## Finding the share of Ge replaced by C at which SiGe (Imm2) reaches a set lattice parameter a

Target for SiGe (Imm2): a lattice parameter a of 3.9678 Å, within 0.0400 Å. I vary the share of Ge replaced by C and calculate each setting with PET-OMat-S in UPET. My calculations are restricted to 0, 16.7, 66.7, 83.3 and 100 %, so the answer has to come from those runs.

Starting point: 66.7 %, giving 3.2296 Å. That is too low, and one run does not tell me which way to move, so I try 83.3 % next. It gives 3.2294 Å. That went the wrong way, so I try 16.7 %, on the other side. It gives 3.8164 Å. Closer, but not there yet. I go on to 0 %, which gives 3.9629 Å. That is inside the tolerance, and I need no further runs.